### Tuning the mean nearest-neighbour distance of SrCu2N2 (P2/m) by biaxial strain in the (010) plane

This section locates, by PBE calculations in SIESTA 5.4.2, the biaxial strain in the (010) plane for which the mean nearest-neighbour distance of SrCu2N2 (P2/m) equals 2.078 Å within 0.001 Å. Calculations are available only at -1.5, -0.75, 0, +0.75 and +1.5 %.

At 0 %, the first calculation yields 2.069 Å.

It is known that stretching a crystal usually moves its atoms apart. As the result was too low, the search moved to +1.5 % and obtained 2.078 Å. The target of 2.078 Å is thus met within the tolerance, and the search stops here.